This search looks for a crystal among 12 crystals that contain nitrogen whose elastic constant C33 comes to 266 GPa, to within 20 GPa. Each is calculated in turn with PET-OMAD-S in UPET. Earlier calculations supply formation energy for all candidates, listed below.

```
candidate	structure	formation energy (eV/atom)
ZrV2N3	I4/mmm	-1.354
TiNb2Mo3N6	P3m1	-0.984
AlWN	P4/nmm	-0.278
Nb2WCN2	P3m1	-0.900
CuRh2N2Cl2	R3m	0.097
Sc2AlBN4	P4/mmm	-0.834
Zr3HfC3N	R3m	-1.254
ZrNb3Mo2N6	P3m1	-1.031
AlGa2N3	P3m1	-0.902
GaB2SbN2	P3m1	0.059
TaNb4CN4	P3m1	-1.160
Al2Ga3InN6	P-4m2	-0.769
```

For crystals that contain nitrogen, a higher formation energy has mostly gone with a lower elastic constant C33 in earlier results. That trend steers the selection.

Starting point TaNb4CN4, result 672 GPa. Result too high. Next candidate AlWN, formation energy −0.278 eV/atom, higher than before. Result 264 GPa. Match found after two runs: this is the crystal that was sought.